To find the biaxial strain in the (001) plane that brings the density of TiTaN2 (P4/mmm) to 10.243 g/cm³ within 0.030 g/cm³, runs with revPBE in GPAW 26.7.0 are made at several settings. Runs could be performed at 0, +0.8, +1.6 and +2.4 % and at no other settings.

To begin with, a run at 0 % gives 10.292 g/cm³. Here the value was too high, and stretching a crystal usually lowers its density. The next setting chosen on that basis was +0.8 %, giving 10.156 g/cm³. Although the results for 0 % and +0.8 % enclose the target of 10.243 g/cm³, neither lies within the tolerance, and no setting between them is available. The nearer one, 0 %, gives 10.292 g/cm³. Interpolating linearly suggests a setting of about +0.29 %.